### Finding the pressure at which WMoO6 (P4/mmm) attains a chosen lattice parameter c

Using SevenNet-0 in SevenNet 0.13.0, I searched for the pressure at which the calculated lattice parameter c of WMoO6 (P4/mmm) equals 7.6844 Å to within 0.0050 Å. Calculations can be carried out only at the following settings: 0, 2.5, 5 and 10 GPa.

The initial calculation at 0 GPa resulted in 7.7155 Å. Given that pressure usually shortens the lattice parameters, and that the value so far was too high, the appropriate next setting was 5 GPa. At this setting I found 7.6578 Å. The last two runs, joined by a straight line, point to about 2.7 GPa. At 2.5 GPa, the closest available setting, I obtained 7.6858 Å. With this value inside the tolerance, I stopped the search after three runs in total.